The task is to find the pressure at which TaNbC2 (R-3m) has a volume per atom of 11.12 Å³, within 0.01 Å³, using PET-OMat-S calculations in UPET. The search is confined to 0, 1.5, 3 and 6 GPa, as these are the only settings at which runs can be made.

A first calculation is made at 0 GPa. It returns 11.33 Å³. The result so far is too high, and physics points the way: pressure lowers the volume per atom. Moving accordingly to 3 GPa gives 11.22 Å³. A straight line through the last two runs reaches the target at about 5.7 GPa. The nearest available setting is 6 GPa, which gives 11.12 Å³. That meets the target within the tolerance, so no further runs are needed.

All the runs mentioned so far appear in the table below, listed in the order in which they were made.

```
pressure (GPa),volume per atom (Å³)
0,11.33
3,11.22
6,11.12
```